Which of 10 crystals that contain silicon has an effective electron mass of 0.437 mₑ, to within 0.010 mₑ? To answer this, the effective electron mass is calculated for one candidate at a time, with PBE+D3 in CP2K 2026.2. The crystal structures had been relaxed beforehand with another method, PBE.

Each candidate's minimum direct gap, known from earlier work of this kind, is given in the table that follows.

```json
[
  {"candidate": "Si3Ge3N8", "structure": "Imm2", "minimum direct gap (eV)": 2.05},
  {"candidate": "Si3GeSn2N8", "structure": "Pm", "minimum direct gap (eV)": 1.98},
  {"candidate": "Ge2SiN4", "structure": "R3m", "minimum direct gap (eV)": 1.87},
  {"candidate": "SiGe3Sn2N8", "structure": "C2", "minimum direct gap (eV)": 1.27},
  {"candidate": "Li4SiGeS6", "structure": "Cm", "minimum direct gap (eV)": 2.39},
  {"candidate": "SiCO4", "structure": "Cc", "minimum direct gap (eV)": 6.48},
  {"candidate": "Li2MgSi2O6", "structure": "R-3", "minimum direct gap (eV)": 3.89},
  {"candidate": "Si4SnC5", "structure": "R3m", "minimum direct gap (eV)": 2.72},
  {"candidate": "Si7SnC8", "structure": "R3m", "minimum direct gap (eV)": 2.21},
  {"candidate": "SiSnC2", "structure": "P3m1", "minimum direct gap (eV)": 2.15}
]
```

The choice is guided by earlier results for crystals that contain silicon, in which those with a larger minimum direct gap mostly have a larger effective electron mass as well. The first candidate is Ge2SiN4, whose effective electron mass comes out as 0.369 mₑ. The result is below the target. We therefore move to a larger minimum direct gap and take Li4SiGeS6 (2.39 eV), which gives 0.903 mₑ. Assuming a straight line through the last two results gives an estimated minimum direct gap of 1.94 eV. Of the candidates still open, Si3GeSn2N8, with 1.98 eV, is closest. It gives 0.323 mₑ. From the last two results, a straight line suggests a minimum direct gap of about 2.06 eV. The remaining candidate closest to this is Si3Ge3N8 (2.05 eV), giving 0.365 mₑ. As the result lies below the target, the next choice is Si7SnC8, with a larger minimum direct gap of 2.21 eV. It gives 0.442 mₑ. That matches the target, 0.437 mₑ, and the search ends here.